At which share of Te replaced by S does the lattice parameter a of TaRhTe4 (single layer) reach 3.62 Å, within 0.02 Å? PBE calculations in VASP answer this. Calculations are available only at the following settings: 0, 25, 50, 87.5 and 100 %.

The first run, at 25 %, gives 3.68 Å. A second run is needed to find the direction, since the value is too high. At 0 % it gives 3.78 Å.

The last two runs, joined by a straight line, meet the target at about 40 %. The run at 50 %, the nearest available, gives 3.59 Å. Between the adjacent settings 25 % and 50 % the result passes through 3.62 Å, but neither setting gives a value within the tolerance. The best available choice is 50 %, at 3.59 Å. The target would be reached at about 42 % on a straight line between the two results.